Problem: at which strain along [001] under uniaxial stress does the minimum optical phonon frequency of NaZn2Ge2 (I4/mmm) reach 44 cm⁻¹, to within 1 cm⁻¹? We answer this with PBEsol calculations in the unnamed plane-wave code. Keep in mind that calculations are available only at -2, -1, 0, +1 and +2 %, so the answer has to be one of these settings.

A first run at 0 % gives 51 cm⁻¹. The value is above the target. With only one point we cannot yet tell the direction, so we try +2 %, which gives 56 cm⁻¹. A straight line through the last two runs reaches the target at about −2.8 %. The nearest available setting is −2 %, which gives 44 cm⁻¹. This is within the tolerance, so the search stops here.